# Screening crystals with the wurtzite structure by lattice parameter c

Which of 14 crystals with the wurtzite structure has a lattice parameter c of 7.55 Å, within 0.09 Å? To answer this, PBE+D4 calculations in CP2K 2026.2 were run for one candidate at a time.

The table below gives the known mean atomic mass of every candidate.

| candidate | mean atomic mass (u) |
|---|---|
| CuCl | 49.5 |
| CdS | 72.2 |
| GaBi | 139.4 |
| AuSe | 138.0 |
| InP | 72.9 |
| AlN | 20.5 |
| GaP | 50.3 |
| AlSb | 74.4 |
| CuI | 95.2 |
| SiC | 20.0 |
| InN | 64.4 |
| CdTe | 120.0 |
| AlP | 29.0 |
| BP | 20.9 |

Earlier data on crystals with the wurtzite structure linked a higher mean atomic mass with a larger lattice parameter c in most cases. This relation, limited to crystals with the wurtzite structure, directed the search.

The first candidate was GaP, with a calculated lattice parameter c of 6.34 Å.

The result lay below the target. The next candidate, CdTe, had a higher mean atomic mass (120.0 u) and gave 7.57 Å.

It matched 7.55 Å within the tolerance, which identified it as the crystal looked for. The search took two runs.